We want the pressure at which Na2Au2TeSe (P4mm) has a mean nearest-neighbour distance of 2.8792 Å, within 0.0010 Å. To find it, runs are made with PBEsol in the unnamed code. Runs are possible at 0, 0.5, 1 and 1.5 GPa and at no other settings.

Starting at 0 GPa, we obtain 2.8978 Å. The current value is too high. It is known that pressure usually brings the atoms closer together, so the appropriate next step is 1 GPa, for which the value is 2.8795 Å. The value lies inside the tolerance, so the search finishes with two runs.